We determine, through calculations with PET-OMat-S+D3(BJ) in UPET, the biaxial strain in the (0001) plane at which the density of GaAlP2 (P3m1) equals 3.304 g/cm³ within 0.010 g/cm³. Only the settings -2, -1, 0, +1 and +2 % were available for the calculations, and any answer must be drawn from them.

A first calculation at 0 % gives 3.255 g/cm³. The value so far was too low. Because stretching a crystal usually lowers its density, the next run used −2 %, which gave 3.359 g/cm³. From the last two runs, a linear estimate puts the target at roughly −0.9 %. At −1 %, the closest setting available, the result is 3.307 g/cm³. That is close enough to the target of 3.304 g/cm³, and the search is complete after three runs.